Using PET-OMat-S in UPET, the maximum zone-centre phonon frequency without LO shift is calculated candidate by candidate until one of the 11 crystals with the cubic perovskite structure comes within 20.0 cm⁻¹ of 688.6 cm⁻¹.

Each candidate's mean nearest-neighbour distance comes from earlier calculations and is shown in the following table.

| candidate | mean nearest-neighbour distance (Å) |
|---|---|
| SrSnO3 | 2.23 |
| CaTlF3 | 2.44 |
| MgSnO3 | 2.18 |
| LuFeTe3 | 2.79 |
| BaSnO3 | 2.27 |
| YTiO3 | 2.11 |
| BaPbO3 | 2.36 |
| CaTiO3 | 2.11 |
| CaSnO3 | 2.20 |
| PbZrO3 | 2.27 |
| CsPbBr3 | 3.25 |

The choice of candidates follows a pattern seen in earlier results for crystals with the cubic perovskite structure: a larger mean nearest-neighbour distance mostly comes with a lower maximum zone-centre phonon frequency without LO shift.

Starting with SrSnO3, the calculation gives 654.1 cm⁻¹.

Too low. The search turns to MgSnO3, whose mean nearest-neighbour distance of 2.18 Å is smaller, and finds 753.3 cm⁻¹.

Since the value is above the target, a candidate with a larger mean nearest-neighbour distance is chosen: CaSnO3, at 2.20 Å. Its result is 706.5 cm⁻¹.

That makes it the crystal sought, and the search stops after three runs.